# Locating a target volume per atom among crystals that contain palladium

The question is which of 12 crystals that contain palladium has a volume per atom of 21.194 Å³, within 0.300 Å³. The volume per atom is calculated for one candidate at a time with PBEsol in the unnamed code.

The table below lists the mean atomic mass, already known, for each candidate.

| candidate | structure | mean atomic mass (u) |
|---|---|---|
| LiPd2Ge | Heusler | 73 |
| InPd3 | I4/mmm | 109 |
| PdPt3Si8 | C2/m | 76 |
| MnPd2As | Heusler | 86 |
| HfFePd6 | P4/mmm | 109 |
| AgAu2Pd | F-43m | 152 |
| PdTe | NiAs type | 117 |
| PdIr3Si4 | Pm | 99 |
| Co5Pd | P-3m1 | 67 |
| PdPtSnBi | P3m1 | 157 |
| Mn2Ni3Pd3 | P4mm | 76 |
| AuPd3 | I4/mmm | 129 |

For crystals that contain palladium, earlier results point to a link: a higher mean atomic mass usually comes with a larger volume per atom. The search uses this as a guide.

For InPd3, the first candidate, the volume per atom comes out as 15.644 Å³.

The value lies below the target, so the search turns to a higher mean atomic mass and takes PdPtSnBi, at 157 u. This gives 21.096 Å³.

Here the search stops, since this crystal meets the target within the tolerance.